# Reaching a wanted density in NbRu (P4/mmm): a scan of the strain along [110] under uniaxial stress

For NbRu (P4/mmm), the strain along [110] under uniaxial stress is varied until the density reaches 10.137 g/cm³ within 0.005 g/cm³, with each run calculated by PBE in CP2K. At settings other than -2.4, -1.2, 0, +1.2 and +2.4 %, no runs could be done.

We start at 0 %, which gives 10.087 g/cm³. Up to this point the value was too low. It is known that stretching a crystal usually lowers its density, so the search moved to -1.2 % and obtained 10.112 g/cm³. From a straight line through the last two runs, the target should be reached near -2.4 %. The run at -2.4 %, the nearest available setting, gives 10.134 g/cm³. This is within the tolerance, so the search ended after three runs.